I wanted the pressure at which TaNb3N4 (C2/m) has a lattice parameter c of 5.3937 Å, to within 0.0030 Å. To find it, I ran PBEsol in VASP 6.6.1. Runs are possible at 0, 2.5, 5 and 10 GPa and at no other settings.

First run: 5 GPa, result 5.3687 Å.
The result so far is too low. Since pressure usually shortens the lattice parameters, I moved to 2.5 GPa, which gives 5.3813 Å.
Drawing a straight line through the last two results puts the target near 0.0 GPa. So next is 0 GPa, giving 5.3955 Å.
This lies within the tolerance, which ends the search after three runs.